Among 10 crystals that contain aluminium, the search looks for one whose band gap comes to 3.9 eV, give or take 0.1 eV, calculating candidates one by one with AM05 in Quantum ESPRESSO. All values refer to crystal structures that were relaxed beforehand with PBE.

The mean atomic mass of all candidates is already available and is shown below.

| candidate | structure | mean atomic mass (u) |
|---|---|---|
| LaYAl2O6 | R32 | 38 |
| Sc2Al3BiO9 | Cmmm | 35 |
| LuYAl2O6 | P-3m1 | 41 |
| Al3InN4 | P3m1 | 31 |
| Al2InAs2P | Imm2 | 58 |
| Ba2NbAlO6 | P4/mmm | 49 |
| AlCd2Ag | F-43m | 90 |
| AlGa3O6 | Cm | 33 |
| ScAlO3 | Cm | 24 |
| YAlO3 | cubic perovskite | 33 |

Among crystals that contain aluminium, the mean atomic mass and the band gap tend to move in opposite directions in earlier results, so a higher mean atomic mass points to a smaller band gap. This helps decide where to look.

To start with, Al2InAs2P is calculated and gives 1.1 eV.

Being too low, the result points towards a lower mean atomic mass, so ScAlO3 is tried next. Its mean atomic mass is 24 u, and it yields 3.9 eV.

The result sits close enough to the target to settle the matter, and the search ends with this crystal after two runs.